A wanted substitution energy among lead-doped crystals

Target: a substitution energy of 2.88 eV, within 0.10 eV. Candidates: 11 lead-doped crystals. I calculate them one by one with PET-MAD-S 1.6, in UPET 0.3.1.

Known distances to the site's neighbours of the candidates, from earlier calculations:

| candidate | crystal structure | defect | mean distance to neighbours (Å) |
|---|---|---|---|
| Cu2ZnSnS4 | I-42m | Pb-doped, cell of 40 atoms | 2.78 |
| Mo | bcc | Pb-doped, cell of 32 atoms | 2.83 |
| VAlC2 | R3m | Pb-doped, cell of 28 atoms | 2.24 |
| Ag6Au7 | R-3m | Pb-doped, cell of 52 atoms | 3.30 |
| Li2AlAg | F-43m | Pb-doped, cell of 32 atoms | 2.84 |
| Ti3Sb | Pm-3n | Pb-doped, cell of 32 atoms | 2.95 |
| ScAl2GaS6 | R3 | Pb-doped, cell of 30 atoms | 3.06 |
| AlIn2SbAs2 | Imm2 | Pb-doped, cell of 30 atoms | 2.73 |
| AlGa3SbAs3 | Amm2 | Pb-doped, cell of 32 atoms | 2.74 |
| YAl4GaN6 | Cm | Pb-doped, cell of 24 atoms | 2.21 |
| AlAgSe2 | I2_12_12_1 | Pb-doped, −1.5% biaxial strain in the (100) plane, cell of 32 atoms | 2.90 |

My choice follows earlier results for lead-doped crystals, in which the substitution energy is mostly lower where the distance to the site's neighbours is larger. Starting with Pb-doped AlAgSe2: 0.73 eV. Below target. The next choice is Pb-doped VAlC2, with a smaller distance to the site's neighbours of 2.24 Å, giving 2.88 eV. This crystal meets the target. Done after two runs.